### Selecting from crystals of space group P3m1 by minimum direct gap

Among 10 crystals of space group P3m1, one with a minimum direct gap of 1.80 eV, within 0.10 eV, is sought. Candidates are calculated one at a time with HSE06 in the unnamed code.

The formation energy of each candidate, known from earlier calculations, is listed below.

\begin{tabular}{lr}
\hline
candidate & formation energy (eV/atom) \\
\hline
HgZnTe2 & -0.427 \\
Ga6SbAs4P & -0.397 \\
ScAgS2 & -1.433 \\
MgCdS2 & -1.179 \\
ZnS & -0.974 \\
ZrZnN2 & -1.024 \\
MgZrN2 & -1.389 \\
LaZnAuSb2 & -0.712 \\
AgGaS2 & -0.481 \\
Al2Ga4As3P3 & -0.530 \\
\hline
\end{tabular}

Among crystals of space group P3m1, a higher formation energy has mostly come with a smaller minimum direct gap in earlier results, which guides the selection. The first candidate is ZnS, with a minimum direct gap of 3.28 eV. Since the result is too high, Al2Ga4As3P3 is taken next, with its higher formation energy of −0.530 eV/atom. It gives 1.82 eV. The result meets the target of 1.80 eV within the tolerance, so this is the crystal sought.